The task is to find, among 11 crystals of space group Pm that contain germanium, a crystal with a volume per atom of 12.1 Å³, within 0.1 Å³. The volume per atom is computed for one candidate after another, using PBEsol in Quantum ESPRESSO 7.5.

The table below gives the known mean atomic mass of every candidate.

| candidate | mean atomic mass (u) |
|---|---|
| Co2Ni2Si3Ge | 49.0 |
| Pt4Si3Ge | 117.2 |
| Pd4Si3Ge | 72.8 |
| NiPdSiGe | 66.5 |
| VPtSiGe | 86.7 |
| Ni4Si3Ge | 49.0 |
| Ni3PtGe4 | 82.7 |
| PdPt2RuGe4 | 111.0 |
| Pt2Ir2Si3Ge | 116.4 |
| NbMo3Si3Ge | 67.2 |
| Si2GeN4 | 26.4 |

Among crystals of space group Pm that contain germanium, a higher mean atomic mass mostly goes with a larger volume per atom. This is known from earlier results. It helps us choose the next candidate.

1. First we take Si2GeN4. Its volume per atom is 11.1 Å³.
2. That value is too low. A higher mean atomic mass should help, so we try Ni4Si3Ge (49.0 u). The result is 12.1 Å³.

That is close enough to 12.1 Å³. This crystal is our answer.